The question here is at which pressure the electronic permittivity of Sr2MgWO6 (I4/m) comes within 0.005 of 4.368. I answered it with PBE calculations in VASP 6.6.1. The answer has to come from runs at 0, 5, 10 and 20 GPa, as I cannot run at any other setting.

A first calculation at 0 GPa gives 4.341. My first run used a setting at one end of the range, and its value came out too low. That leaves only the settings on one side, so I ran 10 GPa next. It gives 4.399. A straight line through the two latest runs points to about 4.7 GPa. The nearest available setting is 5 GPa, where I obtained 4.371. This is within the tolerance, so I ended the search here.

For reference, I give every run in the table below, in the order of calculation.

| pressure (GPa) | electronic relative permittivity |
|---|---|
| 0 | 4.341 |
| 10 | 4.399 |
| 5 | 4.371 |